One candidate at a time, r2SCAN calculations in VASP give the density of states near the Fermi level of 11 crystals that contain mercury, until one reaches 0.362 states/eV per atom within 0.010 states/eV per atom.

Earlier calculations give the mean nearest-neighbour distance of each candidate:

```
candidate    structure  mean nearest-neighbour distance (Å)
La2Hg3Pt3         Amm2                                 2.91
Cu2HgPbSeS3         Cm                                 2.38
HgPb2H6         I4/mmm                                 2.11
Hg3P2            Pn-3m                                 2.73
LiHgO           P4/mmm                                 2.16
GaHgSe2           R-3m                                 2.74
NbHg              Pmma                                 2.90
HgSnSe2           R-3m                                 2.93
LiHg2Si2        P4/mbm                                 2.57
NaHgSb          P4/nmm                                 3.05
AuHg2Bi          F-43m                                 3.15
```

For crystals that contain mercury, previous calculations show a trend: the mean nearest-neighbour distance and the density of states near the Fermi level mostly rise together. A larger mean nearest-neighbour distance therefore suggests a higher density of states near the Fermi level. First comes La2Hg3Pt3, whose density of states near the Fermi level is 0.481 states/eV per atom. This is too high, so a crystal with a smaller mean nearest-neighbour distance is next: Hg3P2, with 2.73 Å. It gives 0.357 states/eV per atom. Its value matches the target of 0.362 states/eV per atom within the tolerance, so this is the crystal the search looked for.